Density of Ga4SeS3 (P3m1) and the biaxial strain in the (0001) plane required for a given value

This entry determines, by calculations with r2SCAN+D3(BJ) in GPAW 26.7.0, the biaxial strain in the (0001) plane that brings the density of Ga4SeS3 (P3m1) to 4.24 g/cm³ within 0.01 g/cm³. The available runs are limited to the settings -2.4, -1.6, -0.8 and 0 %.

At -1.6 %, the starting point, the result is 4.31 g/cm³. The last value was too high, and stretching a crystal usually lowers its density. Accordingly, 0 % is tried next and yields 4.21 g/cm³. Linear estimation from the last two runs suggests -0.48 %. Taking the nearest available setting, -0.8 %, one obtains 4.26 g/cm³. Settings -0.8 % and 0 %, which are neighbours, give results either side of 4.24 g/cm³, and neither lies within the tolerance, so no setting is found. The closest result is that of -0.8 %, namely 4.26 g/cm³. A straight-line estimate puts the target at about -0.48 %.